## Matching a required volume per atom within crystals that contain magnesium

The volume per atom is to be calculated, candidate by candidate, for 11 crystals that contain magnesium until one matches 25.3 Å³ within 0.7 Å³. All runs use vdW-DF in SIESTA 5.4.2. For all candidates, the mean atomic mass is available beforehand:

```
candidate  structure  mean atomic mass (u)
MgTiO3          P4mm                    24
YMg3           Fm-3m                    40
Mg2ZrTiO6      Fm-3m                    28
MgCdSeS         P3m1                    62
SrMg3          Fm-3m                    40
MgH2            Pnma                     9
MgH2        fluorite                     9
Mg2C3           Pnnm                    17
Mg2ZnCdO4        R3m                    36
CaMg3          Fm-3m                    28
LiMg       CsCl type                    16
```

Earlier results for crystals that contain magnesium show that a higher mean atomic mass mostly goes with a larger volume per atom, which guides the choice of candidates.

1. We start with MgH2 (fluorite), which gives 9.2 Å³.
2. Too low: the next candidate needs a higher mean atomic mass. YMg3, at 40 u, yields 24.9 Å³.

After two runs, this crystal is identified as the one sought.